# Adjusting biaxial strain in the (001) plane to obtain a given density for SrTe (rock salt)

The aim is to find, by calculation with PBEsol in VASP, the biaxial strain in the (001) plane for which the density of SrTe (rock salt) equals 4.68 g/cm³ within 0.02 g/cm³. Calculations are available at -1.5, 0, +1.5 and +3 % and at no other settings.

At 0 %, the starting point, the result is 4.94 g/cm³. With the current result too high, the next step follows from the fact that stretching a crystal usually lowers its density. That step is +3 %, and its value is 4.69 g/cm³. Since this falls within the tolerance, the search is complete.